For CdTe (zinc blende), the goal is a volume per atom of 27.4 Å³ within 0.3 Å³, and bond-order calculations in LAMMPS are used to find the share of Te replaced by Se that achieves it. Runs were possible at 0, 25, 50, 75 and 100 % and at no other settings, which limits the question to these points.

The search opens with a run at 75 %, which gives 29.1 Å³. The value is too high. Because one run cannot indicate the direction, a second one at 25 % is needed, and it gives 32.3 Å³. The direction was wrong, so the next run is placed on the other side, at 100 %, and gives 27.6 Å³. This lies within the tolerance, so the search ends here.

Taken together, the runs form the sequence shown in the table below, from first to last.

| share replaced (%) | volume per atom (Å³) |
|---|---|
| 75 | 29.1 |
| 25 | 32.3 |
| 100 | 27.6 |